Our aim was to find a candidate among 9 crystals that contain copper with a degree of spin polarisation near the Fermi level within 2.00 % of 97.02 %. The calculations were done one crystal at a time in SIESTA with PBE. We start from the mean nearest-neighbour distances of the candidates, which were calculated before:

| candidate | mean nearest-neighbour distance (Å) |
|---|---|
| MgCuO2 (R-3m) | 2.1324 |
| Co2NiCu (I4/mmm) | 2.4575 |
| Co2NiCu (Cmmm) | 2.4630 |
| CoCu3 (Pmmm) | 2.4924 |
| CoNiCuPt (Pmmm) | 2.5935 |
| AlCoCu (P3m1) | 2.5099 |
| RbMnCuN2 (P-4m2) | 2.1920 |
| FeCuH4 (Cmmm) | 1.6870 |
| Co2Cu2Ru (I4/mmm) | 2.4937 |

Among crystals that contain copper, earlier results show that a lower degree of spin polarisation near the Fermi level is mostly found where the mean nearest-neighbour distance is larger. This guided our choice.

We started with CoCu3, which gives 65.07 %. This is too low, so next we tried a crystal with a smaller mean nearest-neighbour distance: MgCuO2, whose mean nearest-neighbour distance is 2.1324 Å. It gives 99.76 %. The linear estimate from the last two results is a mean nearest-neighbour distance of about 2.1608 Å. We chose RbMnCuN2, the nearest of those left at 2.1920 Å, and got 97.49 %. So this is the crystal we were looking for.